Finding the right biaxial strain in the (0001) plane for the density of LiRuN (P6_3mc)

Our aim was to tune the biaxial strain in the (0001) plane until the density of LiRuN (P6_3mc) came within 0.01 g/cm³ of 5.42 g/cm³. All runs were done in VASP with PBEsol. Only the settings 0, +0.8, +1.6 and +2.4 % were possible for the runs.

We started at 0 % and got 5.46 g/cm³.

Since stretching a crystal usually lowers its density and our value was too high, it made sense to try +0.8 % next. That run gave 5.42 g/cm³.

The result at +0.8 %, 5.42 g/cm³, is within the tolerance, so +0.8 % is our answer. The search took two runs.